At which strain along [010] under uniaxial stress does the band gap of V2MoO8 (Cmm2) come to 1.72 eV, within 0.01 eV? The search answers this with TASK calculations in VASP 6.6.1. The structures used here come from an earlier relaxation with r2SCAN. Calculations are available only at -2.25, -1.5, -0.75 and 0 %.

The search starts at 0 %. The result is 1.60 eV. A value that is too low came from the first run. That run used a setting at the end of the range. The remaining candidates all lie on one side. −0.75 % comes next. The result is 1.64 eV.

A straight line through the last two runs reaches the target at about −2.25 %. The nearest available setting is −2.25 %. It gives 1.73 eV. This value is close enough to the target. The search is complete.